### Search over pressure for a set density in B2AsN (P-4m2)

Question: which pressure brings the density of B2AsN (P-4m2) to 4.924 g/cm³, within 0.009 g/cm³? Method: PBEsol in the unnamed code. The settings that can be computed are 0, 2, 4 and 8 GPa.

At 0 GPa, the first result is 4.877 g/cm³. So far the result is too low. Since pressure raises the density, the search moves to 4 GPa. The value there is 4.969 g/cm³. The last two points, joined by a straight line, meet the target at about 2.0 GPa. The closest setting on offer is 2 GPa. There the value is 4.923 g/cm³. The result meets the target within the tolerance. No further runs are needed.